Using PET-OMat-S in UPET 0.3.1, the Debye temperature of 16 crystals of two elements is calculated one at a time until one comes to 749.8 K, within 20.0 K.

The table below lists the mean nearest-neighbour distance for each candidate, taken from earlier calculations.

```
candidate   structure  mean nearest-neighbour distance (Å)
Fe3Ni2           Fmmm                               2.4442
Al3Pt5           Cmmm                               2.6226
Cr3Ge2          P-6m2                               2.3590
MnFe        CsCl type                               2.4329
CoAg           P4/nmm                               2.5654
TaMo2       CdI2 type                               2.7598
Co3C             R-3c                               1.8759
CrPt5            Cmmm                               2.7191
LiAl3      Cu3Au type                               2.8433
SnP         rock salt                               2.7988
La2O3           P-3m1                               2.4428
NbN            I4_1md                               2.2382
Ge3C               Cm                               2.0651
SiC             P-6m2                               1.7698
Fe3Ru      Cu3Au type                               2.5243
SiGe             P3m1                               2.4059
```

The choice was guided by earlier results for crystals of two elements, where those with a larger mean nearest-neighbour distance mostly had a lower Debye temperature.

1. The first calculation, for TaMo2, gave 346.4 K.
2. The result lies below the target. The next candidate was NbN, with a smaller mean nearest-neighbour distance of 2.2382 Å, and it gave 746.1 K.

That matches the target of 749.8 K within the tolerance, so this is the crystal I was looking for. It took two runs to find it.